Which of 9 crystals that contain thallium has a mean nearest-neighbour distance of 2.87 Å, within 0.03 Å? To answer this, the mean nearest-neighbour distance is computed with PBE, using Quantum ESPRESSO 7.5, for one candidate at a time.

For all candidates, the mean atomic mass is available in advance, as shown below.

```
candidate     structure  mean atomic mass (u)
TlF         zinc blende                   112
CsTlPb2Br6       Pmn2_1                   123
TlBr          rock salt                   142
TiTl2AgF6         Fm-3m                    68
Tl12Br8NF          P4/m                   142
GaInTl2Se4        I-42m                   114
Tl2SnPbI6          P4/m                   150
CsTlBrF            P4mm                   109
Tl2BrCl            P4mm                   131
```

In earlier results for crystals that contain thallium, those with a higher mean atomic mass mostly had a larger mean nearest-neighbour distance. The search relies on this trend when choosing candidates. The first candidate is TlBr, whose mean nearest-neighbour distance comes out as 3.38 Å. Since the result is above the target, a crystal with a lower mean atomic mass is chosen next. This is CsTlBrF, whose mean atomic mass is 109 u, and its result is 2.88 Å. This crystal meets the target of 2.87 Å within the tolerance, and the search ends after two runs.